### Finding a target maximum zone-centre phonon frequency without LO shift within crystals that contain boron

Which of 11 crystals that contain boron has a maximum zone-centre phonon frequency without LO shift of 631 cm⁻¹, within 30 cm⁻¹? The maximum zone-centre phonon frequency without LO shift is calculated for one candidate at a time with MACE-MPA-0+D3(BJ) in MACE 0.3.16.

Earlier calculations provide the mean nearest-neighbour distance for every candidate. These values are collected below.

```
candidate         mean nearest-neighbour distance (Å)
B6Sb5N (P31m)                                  1.9765
AlB3PN3 (Cm)                                   1.5415
ScBN2 (Pmn2_1)                                 1.6514
GaB3PN3 (Cm)                                   1.5468
AlGaB2N4 (P-6m2)                               1.6614
In2BP3 (Imm2)                                  2.1713
Al2BSbAs2 (Imm2)                               2.2501
YSc3B4O12 (R32)                                1.5339
Ga3B2SbAs4 (R3m)                               2.2645
GaBN2 (Pmm2)                                   1.5571
InB3PN3 (Pmm2)                                 1.5774
```

The choice of the next candidate follows a tendency seen in earlier results for crystals that contain boron, where a larger mean nearest-neighbour distance mostly goes with a lower maximum zone-centre phonon frequency without LO shift.

For InB3PN3, the first candidate, the maximum zone-centre phonon frequency without LO shift comes out as 1268 cm⁻¹.

With the result above the target, we continue with In2BP3, whose mean nearest-neighbour distance is larger at 2.1713 Å. It gives 563 cm⁻¹.

Because this is too low, the search moves to B6Sb5N, a crystal with a smaller mean nearest-neighbour distance of 1.9765 Å. Its result is 643 cm⁻¹.

This crystal is therefore the one that was sought, and the search ends after three runs.